To find the share of Cd replaced by Zn that brings the formation energy of K2Cd2O3 (P2_1/c) to -1.1925 eV/atom within 0.0100 eV/atom, a series of PBE+D3(BJ) calculations was run in CP2K 2026.2. Calculations are, however, available only at 0, 25, 50, 75 and 100 %, so the answer must be drawn from these settings alone.

At 75 %, the calculation yields -1.3716 eV/atom.

The result lies below the target, but one run cannot indicate the direction to move. A second run at 25 % gives -1.2541 eV/atom.

The change was in the right sense but too small, and 0 %, beyond the last setting, is tried next. This yields -1.1976 eV/atom.

This falls within the tolerance, and the search concludes after three runs.